Candidates: 12 crystals that contain magnesium. Wanted: a bulk modulus of 91.90 GPa, allowing 4.00 GPa. Each is calculated in turn with PBEsol in the unnamed code. Formation energy for each candidate, from earlier calculations:

```
candidate           formation energy (eV/atom)
YMgGe (P6_3/mmc)                         −0.58
Mg2Zn3SeS4 (I-4m2)                       −1.01
MgPd (CsCl type)                         −0.69
MgFeO2 (P4/mmm)                          −1.64
MgZnIn4O8 (F-43m)                        −1.75
MgGa2Te2Se2 (C2)                         −0.59
Mg2Si2AsP3 (C2)                          −0.38
MgZnO2 (R3m)                             −2.04
MgCr2O4 (I4_1/amd)                       −2.24
Mg4SiGeSn2N8 (P1)                        −0.67
MgZnCd2Te4 (Pm)                          −0.48
MgZnCd2Te3Se (P1)                        −0.55
```

In earlier results for crystals that contain magnesium, a lower bulk modulus was mostly found together with a higher formation energy. This steers the choice.

Started with MgZnCd2Te4. Its bulk modulus comes out at 41.44 GPa. Too low, so next a crystal with a lower formation energy: Mg2Zn3SeS4 (formation energy −1.01 eV/atom), which gives 66.74 GPa. A straight line through the last two results puts the target at a formation energy of about −1.54 eV/atom. Nearest of those left is MgFeO2, at −1.64 eV/atom, and it gives 141.16 GPa. Nothing found after three runs. The results and the guiding rule place the wanted formation energy between −1.64 eV/atom and −1.01 eV/atom. No candidate left untried lies there. Nearest was Mg2Zn3SeS4, with 66.74 GPa.